A target mean nearest-neighbour distance of 2.0079 Å for Al2PN (P3m1), within 0.0006 Å, is approached by varying the biaxial strain in the (0001) plane, with each run computed using LDA in CP2K. The accessible settings were limited to -1, -0.5, 0, +0.5 and +1 %, and no intermediate values were considered.

An initial run at -0.5 % yields 2.0038 Å. +0.5 % was tried next, because the value so far was too low and stretching a crystal usually moves its atoms apart. It gave 2.0097 Å.

A straight line through the last two runs reaches the target at about +0.19 %. The nearest available setting, 0 %, gives 2.0067 Å. No setting meets the tolerance. The neighbouring settings 0 % and +0.5 % give results either side of the target of 2.0079 Å, but neither lies close enough. The nearer is 0 %, with 2.0067 Å, and a straight line between the two results reaches 2.0079 Å at about +0.20 %.